**Searching films that contain silicon for a target work function**

Which of these 10 films that contain silicon reaches a work function of 4.040 eV, to within 0.030 eV? To find out, we run r2SCAN calculations in GPAW 26.7.0, one crystal after another.

Here is the mean nearest-neighbour distance for each candidate, as found in earlier calculations.

\begin{tabular}{lrrr}
\hline
candidate & crystal structure & film & mean nearest-neighbour distance (Å) \\
\hline
ZrTiSi2Ge2(100) & C2 & 8.7 Å & 2.57 \\
VWSi2Ge2(110) & P4/mmm & 6.8 Å & 2.53 \\
NbSi2(0001) & P6\_222 & 13.1 Å & 2.57 \\
WSi2(0001) & P6\_222 & 4.4 Å & 2.53 \\
Hf3Si2(100) & P4/mbm & 10.5 Å & 2.61 \\
Pt2SiGe(100) & Pmn2\_1 & 3.6 Å & 2.44 \\
HfVSi(100) & P4/nmm & 9.1 Å & 2.57 \\
BaSi2(11-20) & CdI2 type & 10.1 Å & 2.74 \\
YRh2Si2(100) & I4/mmm & 6.0 Å & 2.49 \\
TiSi(010) & Cmmm & 8.2 Å & 2.64 \\
\hline
\end{tabular}

The search draws on a trend seen in earlier results for films that contain silicon: a larger mean nearest-neighbour distance mostly comes with a smaller work function. We start with BaSi2(11-20), which gives 2.982 eV. We need to go up, so we try ZrTiSi2Ge2(100), whose mean nearest-neighbour distance of 2.57 Å is smaller. The calculation gives 4.046 eV. The result of 4.046 eV for ZrTiSi2Ge2(100) is within tolerance, and the search ends here after two runs.